Among 12 crystals that contain oxygen, a crystal with an effective hole mass of 3.29 mₑ ± 0.10 mₑ is sought. Candidates are calculated one after another using VASP at the LDA level. These calculations start from structures relaxed with a different method, r2SCAN. The minimum direct gap of each candidate is known from earlier calculations and is listed below.

| candidate | structure | minimum direct gap (eV) |
|---|---|---|
| Ti2SiGeO8 | Imm2 | 1.294 |
| HfTiPb2O6 | P4/mmm | 1.580 |
| ScTaO4 | Pc | 2.984 |
| Cs2BiSbO4 | C2 | 2.218 |
| LiNbO3 | R-3 | 3.930 |
| Al4GeO8 | C2/m | 4.032 |
| SrTiAl2O6 | P4/mmm | 0.834 |
| TiRuO3 | R3c | 0.426 |
| HfSi2SnO8 | Imm2 | 2.920 |
| Sr2Ca2BiSbO | I4mm | 0.820 |
| ZnCO3 | R-3c | 4.584 |
| Si3SnO8 | C2/m | 3.435 |

For crystals that contain oxygen, earlier results indicate that the effective hole mass is mostly larger where the minimum direct gap is larger. The candidates are chosen on this basis. Al4GeO8 was calculated first and yielded 4.24 mₑ. To bring the value down, the search moved to a smaller minimum direct gap: ScTaO4, with 2.984 eV, gave 3.29 mₑ. The result lies within the tolerance, and the crystal is taken as the one that was looked for.